The electron affinity of films that contain chlorine: finding a match to a target

The task: find which of 14 films that contain chlorine reaches an electron affinity of 2.55 eV, within 0.10 eV, calculating one candidate at a time with r2SCAN in the unnamed plane-wave code.

Known values of band gap from earlier calculations:

```
candidate           crystal structure                    film  band gap (eV)
Li2HCl(11-20)                    R-3m                   5.0 Å          4.011
NaLiCl2(11-20)                   R-3m                   5.6 Å          5.129
Li5NCl2(11-20)                   R-3m                   5.4 Å          1.978
SrCl2(110)                   fluorite                  22.0 Å          5.360
NaLi2Sc3N3Cl3(010)                 Cm                   5.0 Å          2.500
Li2ClF(11-20)                    P3m1                  14.2 Å          6.191
KClO3(11-20)                      R3m                   8.6 Å          5.886
LiCl(110)                   rock salt                  19.7 Å          5.946
SrBiClO2(100)                    Cmcm                   8.5 Å          2.055
SrPbCl4(11-20)                      –  8 Å, Pb at the surface          4.027
CuCl(110)                 zinc blende                   7.5 Å          1.962
LiAgCl2(10-10)                   R-3m                   8.6 Å          2.434
Na4MgTe2Cl2(100)               I4/mmm                   5.9 Å          2.710
BaSrBiCl(110)                  P4/mmm                  13.2 Å          0.690
```

The choice is guided by earlier results for films that contain chlorine: where the band gap is larger, values of electron affinity are mostly lower.

Calculated first, SrCl2(110) gives 1.11 eV.

Too low. Moving to a smaller band gap, the next candidate is NaLi2Sc3N3Cl3(010) (2.500 eV), which yields 2.50 eV.

The search therefore ends here with the crystal sought.